**Search among crystals that contain cadmium for a crystal with a set transverse speed of sound**

It is to be found which of 12 crystals that contain cadmium reaches a transverse speed of sound of 2.8 km/s to within 0.1 km/s. For this, SevenNet-l3i5 calculations in SevenNet 0.13.0 are run on one candidate at a time.

For each candidate, the mean nearest-neighbour distance has been determined in earlier calculations. These values are collected in the table below.

```
candidate           mean nearest-neighbour distance (Å)
ZnCdSn2O4 (P4/mmm)                                 2.41
MgZnCdTe3 (P3m1)                                   2.76
Zr4Ti4CdAg3 (I4mm)                                 2.90
CdBiO3 (R3)                                        2.22
Mg2Zn3CdO6 (R3)                                    2.01
MgAl4CdO8 (F-43m)                                  1.96
CdFeIrPb (P4mm)                                    2.79
Sr5CdO6 (Pmmm)                                     2.54
CdGe2Te3 (P-3m1)                                   3.01
Cd6TeSe2S3 (Cm)                                    2.63
MgCdGeSnO6 (R3)                                    2.00
Mg4ZnCdO6 (Cm)                                     2.01
```

For crystals that contain cadmium, it is known from earlier results that a larger mean nearest-neighbour distance mostly goes with a lower transverse speed of sound. Candidates are chosen with this in mind. A first calculation was made for ZnCdSn2O4, giving 2.0 km/s. To bring the result up, a candidate with a smaller mean nearest-neighbour distance is needed. The next calculation is for Mg2Zn3CdO6, with a mean nearest-neighbour distance of 2.01 Å, and gives 2.8 km/s. This crystal is therefore taken to be the one sought, and the search is concluded after two runs.